Search among crystals that contain fluorine for a specified minimum direct gap

This section searches 10 crystals that contain fluorine for one with a minimum direct gap of 1.29 eV within 0.10 eV. Each candidate's minimum direct gap is calculated in turn with PBE, using GPAW with local orbitals. Each structure had already been relaxed with PBEsol, and these calculations were performed on the resulting geometries.

For each candidate, the mean atomic mass is available in advance, as follows.

```
candidate,structure,mean atomic mass (u)
AgSbF4,Cmmm,50.9
ScZn2Se3F,P-6m2,61.7
MgZnCd2F8,Immm,38.9
AgPF4,Cmmm,35.8
CaZnCd2F8,Immm,40.2
KBe2BO3F2,R32,17.1
SnF2,P2_12_12_1,52.2
SnF2,rutile,52.2
AgBiF4,Cmmm,65.5
AgAsF4,Cmmm,43.1
```

The choice is guided by earlier results for crystals that contain fluorine, in which a higher mean atomic mass usually accompanies a smaller minimum direct gap.

A first calculation, for SnF2 (P2_12_12_1), returns 3.75 eV. This is too high, so a crystal with a higher mean atomic mass comes next: AgBiF4, whose mean atomic mass is 65.5 u. It gives 1.38 eV. With this the search is complete after two runs: this is the crystal required.